## Selection among crystals of space group R3m by volume per atom

The search covers 10 crystals of space group R3m. Target: a volume per atom of 26.237 Å³, tolerance 0.200 Å³. Each candidate is calculated separately with Stillinger-Weber in LAMMPS. Each candidate's mean atomic mass is available in advance, as listed:

```
candidate,mean atomic mass (u)
Zn5SeS4,53.4
Zn5Te3Se2,86.8
ZnCdTe2,108.2
HgCdSe2,117.7
Zn3Cd2Te4Se,101.0
Cd8Se5S3,86.9
Zn4HgTe2Se3,95.4
Zn5Cd2Se7,78.9
Zn6CdTe5Se2,92.9
Zn2CdHgSe4,95.0
```

Within crystals of space group R3m, earlier results link a higher mean atomic mass to a larger volume per atom in most cases. The selection relies on this. Cd8Se5S3 is calculated first. Its volume per atom is 26.587 Å³. The result is above the target, so the next candidate has a lower mean atomic mass: Zn5Te3Se2, at 86.8 u. It gives 26.134 Å³. The target of 26.237 Å³ is met by this crystal, and the search stops here.